# Finding the share of Sn replaced by Si that gives SnO2 (rutile) the required band gap

To find the share of Sn replaced by Si that gives SnO2 (rutile) a band gap of 1.7 eV (within 0.2 eV), we ran a series of LDA calculations in Quantum ESPRESSO. Keep in mind that the calculations are available at 0, 25, 50, 75 and 100 % and at no other settings.

Run 1 is at 0 % and yields 1.2 eV. We began at the edge of the range of settings, and the value fell short. The search can only continue on the remaining side, and the next candidate is 25 %, giving 1.7 eV. This falls inside the tolerance, so no further runs are needed. In total the search took two runs.